The question here is which of 10 crystals of three elements has a minimum optical phonon frequency of 72.5 cm⁻¹, within 2.0 cm⁻¹. We calculate the minimum optical phonon frequency one candidate at a time with PET-OMat-S in UPET.

Here is the bulk modulus for each candidate, known from earlier calculations:

| candidate | bulk modulus (GPa) |
|---|---|
| Ta2NbP3 (P-3m1) | 176 |
| Ga6SbP5 (P3m1) | 66 |
| Al3Ga4N7 (R3m) | 177 |
| La2CuPd (P4/mmm) | 58 |
| TaRuN (P4/nmm) | 285 |
| AgAuSn2 (P-3m1) | 63 |
| WMo3N4 (P3m1) | 358 |
| Nb2GaRh (Pmmm) | 173 |
| Cd7Te5Se2 (R3m) | 37 |
| TaW5N6 (Cm) | 357 |

For crystals of three elements, earlier results suggest that a higher bulk modulus mostly goes with a higher minimum optical phonon frequency. That tells us which candidate to try. First up is La2CuPd, with a minimum optical phonon frequency of 41.1 cm⁻¹. This is below the target. The next crystal is Al3Ga4N7, whose bulk modulus of 177 GPa is higher. It gives 71.2 cm⁻¹. This is the one, so we stop the search here.